Among 11 arsenic-doped crystals, the search looks for a substitution energy of 1.138 eV, within 0.200 eV. Each candidate is calculated in turn with MACE-MPA-0 in MACE.

Candidates and their change in volume per atom, known from earlier calculations:

```
candidate  crystal structure                                                                defect  change in volume (%)
SiGe                      Cm                                            As-doped, cell of 36 atoms                 −0.04
TiSb2                 I4/mcm                                            As-doped, cell of 24 atoms                 −1.14
MgTe                    Imm2   As-doped, +0.5% biaxial strain in the (110) plane, cell of 32 atoms                  0.02
KBiTe2                  R-3m  As-doped, −0.8% biaxial strain in the (0001) plane, cell of 28 atoms                 −0.46
BaTiO3                  Amm2                                            As-doped, cell of 40 atoms                  5.82
InP                rock salt                                            As-doped, cell of 54 atoms                  0.37
Ta2O5                   Pbam                                            As-doped, cell of 28 atoms                  3.46
Si9Sn                    R3m                                            As-doped, cell of 40 atoms                 −1.48
CeOs4P12                Im-3                                            As-doped, cell of 34 atoms                  0.80
Pd6Si2Ge               P-62m                                            As-doped, cell of 27 atoms                  1.24
Cd3Se2S                   R3                                            As-doped, cell of 24 atoms                  1.19
```

The choice is guided by earlier results for arsenic-doped crystals: where the change in volume per atom is larger, the substitution energy is mostly higher as well.

First: As-doped BaTiO3, with a substitution energy of 7.936 eV. The result exceeds the target, so the search moves to a smaller change in volume per atom: As-doped InP (0.37 %) yields −0.080 eV. On a straight line through the last two points, the target lies near a change in volume per atom of 1.20 %. As-doped Cd3Se2S (1.19 %) is nearest and yields 1.302 eV. This is the crystal the search was for, and no further candidate is checked.